Which of 14 crystals that contain caesium has a volume per atom of 43.0 Å³, within 2.0 Å³? The volume per atom is calculated for one candidate at a time, with PET-OMat-S in UPET 0.3.1. Each candidate's mean atomic mass is known beforehand, as listed below.

| candidate | mean atomic mass (u) |
|---|---|
| Cs2Rb2Au7Sn2 (R3m) | 157.9 |
| Cs2InCuBr6 (I4/mmm) | 92.4 |
| Cs2NaCoF6 (Fm-3m) | 46.2 |
| CsRb4Ca2As3 (I4/mmm) | 78.0 |
| CsInCl3 (P6_3/mmc) | 70.8 |
| Cs3NbAl2Ge3 (P-62m) | 84.8 |
| CsLi2AuS2 (C2/m) | 68.0 |
| CsSb (P6_3/mmc) | 127.3 |
| CsCr2O6 (Fd-3m) | 37.0 |
| CsBaI3 (cubic perovskite) | 130.2 |
| Cs2InAgCl6 (Fm-3m) | 70.1 |
| Cs2Sn4Br5Cl5 (Cm) | 82.3 |
| Cs2AlGaS4 (C2) | 61.3 |
| CsMnI3 (P6_3/mmc) | 113.7 |

Among crystals that contain caesium, a higher mean atomic mass mostly goes with a larger volume per atom, according to earlier results. The search made use of this.

1. First, CsInCl3 is tried. It gives a volume per atom of 35.0 Å³.
2. This is too low. A crystal with a higher mean atomic mass is next. This is Cs3NbAl2Ge3, with a mean atomic mass of 84.8 u. It gives 35.1 Å³.
3. The value is too low. The search moves to a higher mean atomic mass. Cs2InCuBr6, with 92.4 u, gives 35.2 Å³.
4. The result is below the target. So the next candidate has a higher mean atomic mass: CsMnI3, at 113.7 u. It gives 42.8 Å³.

The crystal meets the condition. The search took four runs.